We want to know the pressure at which AlPd (CsCl type) has a Fermi velocity of 9.876 ×10⁵ m/s, to within 0.010 ×10⁵ m/s. The runs below were done with PBEsol in CP2K. Calculations are available only at the following settings: 0, 5, 10 and 20 GPa.

A first calculation at 0 GPa yields 9.762 ×10⁵ m/s. With the first run at the edge of the range and its value too low, there is just one direction left. We continue with 5 GPa and obtain 9.819 ×10⁵ m/s. From a linear estimate based on the last two runs, the target should lie at about 10.0 GPa. Running at 10 GPa, the closest available setting, gives 9.872 ×10⁵ m/s. With this result the target of 9.876 ×10⁵ m/s is met, and the search ends.

The following table gathers the runs discussed above and keeps the order in which they were made.

| pressure (GPa) | mean Fermi velocity (×10⁵ m/s) |
|---|---|
| 0 | 9.762 |
| 5 | 9.819 |
| 10 | 9.872 |